### Search over thickness of a film with (11-20) faces for a target minimum direct gap in ZnCdO2 (P3m1)

Goal: find the thickness of a film with (11-20) faces at which ZnCdO2 (P3m1) has a minimum direct gap of 1.24 eV within 0.02 eV, using LDA calculations in SIESTA. Geometries come from an earlier relaxation with PBEsol. At settings other than 5.1, 6.8, 8.4 and 10.1 Å, no runs can be done.

Starting at 8.4 Å yields 0.85 eV.

One point cannot show which way raises the value, so a second run is made at 6.8 Å: 1.02 eV.

That step went the right way but not far enough, so 5.1 Å is next. It gives 1.24 eV.

The target of 1.24 eV is met within the tolerance, and the search is complete after three runs.